# Locating the share of Si replaced by Al at which Si (diamond) reaches the wanted lattice parameter a

Goal: find the share of Si replaced by Al at which the lattice parameter a of Si (diamond) reaches 5.450 Å, within 0.001 Å. We run PBEsol calculations in GPAW. We can run the calculations only at 0, 1.85, 3.12 and 6.25 %.

We begin with 6.25 %, which yields 5.470 Å. At the extreme setting tried first, the value is too high, so only one direction is open. The next run takes 3.12 % and returns 5.454 Å. A straight line through the last two runs reaches the target at about 2.3 %. The nearest available setting is 1.85 %, and it gives 5.451 Å. This is within the tolerance, so the search stops here.